**Tuning the volume per atom of InNiPd2 (F-43m) by pressure**

The target is a volume per atom of 14.418 Å³ for InNiPd2 (F-43m), with a tolerance of 0.020 Å³. The pressure is varied between runs, each calculated with PBEsol in VASP. At settings other than 0, 2, 4 and 6 GPa, no runs could be done.

A first run is made at 0 GPa. It gives 14.739 Å³. It is known that pressure lowers the volume per atom. With the current value too high, the search therefore moves to 4 GPa, where the result is 14.418 Å³. The deviation from the target is now within the tolerance, and the search is concluded.